Looking through films that contain zinc for a set value of ionisation energy

Using PBEsol in Quantum ESPRESSO, we go through 10 films that contain zinc one at a time, looking for an ionisation energy of 6.1 eV within 0.1 eV. Here is the mean nearest-neighbour distance for each candidate, taken from earlier calculations.

| candidate | crystal structure | film | mean nearest-neighbour distance (Å) |
|---|---|---|---|
| V2Zn2O7(110) | C2/m | 5.0 Å | 1.77 |
| ZnCdTe2(11-20) | P3m1 | 4.4 Å | 2.61 |
| CdZnS2(11-20) | P3m1 | 7.9 Å | 2.33 |
| ZnBeO2(110) | I-42d | 7.5 Å | 1.68 |
| Zn3CdHgSe5(100) | Imm2 | 8.2 Å | 2.44 |
| MgZnCdTe3(10-10) | P6_3mc | 11.6 Å | 2.69 |
| ZnHg4Se5(11-20) | R3m | 6.4 Å | 2.54 |
| MgZnO2(10-10) | R-3m | 3.5 Å | 1.98 |
| ZnCdO2(11-20) | R3m | 5.0 Å | 1.94 |
| BaZnF4(110) | Cmc2_1 | 4.0 Å | 2.04 |

Earlier results for films that contain zinc show that those with a larger mean nearest-neighbour distance mostly have a lower ionisation energy. We use this to guide the choice.

First up is ZnBeO2(110), with an ionisation energy of 6.3 eV.

The value is too high. Going to a larger mean nearest-neighbour distance, the next candidate is V2Zn2O7(110) at 1.77 Å, giving 7.7 eV.

Contrary to the tendency, the result for V2Zn2O7(110) moves away from the target. Other factors besides the mean nearest-neighbour distance matter, and we go on. Since the result is above the target, we pick ZnHg4Se5(11-20), with a larger mean nearest-neighbour distance of 2.54 Å. Result: 5.4 eV.

A straight line through the last two results puts the target at a mean nearest-neighbour distance of about 2.31 Å. Of those left, CdZnS2(11-20) comes nearest (2.33 Å), and it gives 6.1 eV.

That matches 6.1 eV within the tolerance, so this crystal is our answer.